This exercise finds the pressure giving MgScSe2I (I-4m2) a mean nearest-neighbour distance of 2.62 Å, within 0.01 Å. All runs are r2SCAN calculations in GPAW 26.7.0. The calculations can be set up for the following settings and no others: 0, 1.5, 3, 4.5 and 6 GPa.

A first run at 0 GPa returns 2.67 Å. The value so far is too high. Since pressure usually brings the atoms closer together, the next run uses 3 GPa. It gives 2.62 Å. This falls within the tolerance. The search is complete after two runs.